### The ionisation energy of InS (P6_3/mmc) as a function of number of layers: locating a target value

Using PBE+D3(BJ) in Quantum ESPRESSO, we search for the number of layers at which the ionisation energy of InS (P6_3/mmc) equals 6.4 eV, give or take 0.1 eV. Since calculations could be done at 1, 2, 3 and 4 layers only, the question must be answered among these values.

A first calculation at 3 layers yields 6.0 eV.
We are below the target, but one result is not enough to fix the direction. A run at 4 layers gives 5.9 eV.
We moved away from the target, so we reverse and run at 2 layers. The result is 6.1 eV.
Still short of the target, we push on to 1 layer, where the result is 6.4 eV.
This is within the tolerance, so the search ends here.